### ZnS (zinc blende): matching a target volume per atom by varying the biaxial strain in the (001) plane

The question was at which biaxial strain in the (001) plane the volume per atom of ZnS (zinc blende) reached 19.083 Å³, within 0.030 Å³. We answered it with PET-OMAD-S calculations in UPET 0.3.1. The answer had to come from runs at -2, -1, 0, +1 and +2 %. Those were the only settings allowed.

At 0 %, the first run gave 19.223 Å³. The current value was too high. The next step followed from the fact that stretching a crystal usually gives it more volume. We chose -1 %. It gave 19.066 Å³. This lay within the tolerance of the target, so we stopped. Interpolating between the runs, exactly 19.083 Å³ would have been reached at about -0.89 %.